Which of 11 crystals that contain tantalum has a formation energy of −2.0770 eV/atom, within 0.0800 eV/atom? We calculate the formation energy with SevenNet-l3i5 in SevenNet, one candidate at a time.

We already know the mean nearest-neighbour distance of every candidate from earlier calculations. Here they are.

```
candidate              mean nearest-neighbour distance (Å)
ZrTaSiC (R3m)                                        2.360
TaAlN2O (C2/m)                                       1.919
K2TaSbO6 (P4/mmm)                                    2.174
TaNb2Ru2W (P4mm)                                     2.746
SrNdTaZnO6 (F-43m)                                   2.158
TaNb3In2Ge4Sb2 (I4mm)                                2.757
TiTa2Si4Ge2 (C222)                                   2.571
Ta2NbCN2 (P3m1)                                      2.242
TaWC2 (P-3m1)                                        2.249
K2TaSbO6 (Fm-3m)                                     2.170
TaIr2MoSi2 (Pmc2_1)                                  2.468
```

Earlier results for crystals that contain tantalum show that a larger mean nearest-neighbour distance mostly goes with a higher formation energy. This guides the choice. We start with SrNdTaZnO6. The result is −2.6678 eV/atom. Too low. We move to a larger mean nearest-neighbour distance and pick ZrTaSiC, whose mean nearest-neighbour distance is 2.360 Å. This gives −0.7074 eV/atom. A straight line through the last two results puts the target at a mean nearest-neighbour distance of about 2.219 Å. Of the remaining candidates, Ta2NbCN2 comes nearest (2.242 Å). It gives −0.7920 eV/atom. Since the result is too high, we choose a crystal with a smaller mean nearest-neighbour distance. This is K2TaSbO6 (Fm-3m), at 2.170 Å. Its result is −2.1192 eV/atom. This crystal meets the target of −2.0770 eV/atom. The search ends after four runs.